Goal: among 10 crystals of space group I-42d, find one with a formation energy of -0.44 eV/atom (tolerance 0.03 eV/atom). Each candidate is calculated separately in VASP 6.6.1 at the PBE+D3(BJ) level.

The table below gives the volume per atom of the candidates as found in earlier calculations.

| candidate | volume per atom (Å³) |
|---|---|
| SiS2 | 21.184 |
| GeS2 | 22.896 |
| AlCuO2 | 11.011 |
| NaS2 | 21.422 |
| AlCuTe2 | 26.942 |
| CdSnSb2 | 34.609 |
| AlCuSe2 | 21.407 |
| AlCuS2 | 18.099 |
| SnS2 | 26.457 |
| SiSe2 | 24.949 |

Among crystals of space group I-42d, a larger volume per atom mostly goes with a higher formation energy, according to earlier results. The choice follows this.

Beginning with SiS2 gives -0.74 eV/atom.

The result lies below the target. The next candidate therefore has a larger volume per atom: SnS2, at 26.457 Å³, which gives -0.42 eV/atom.

Close enough to -0.44 eV/atom, so this crystal is the answer. Stopped after two runs.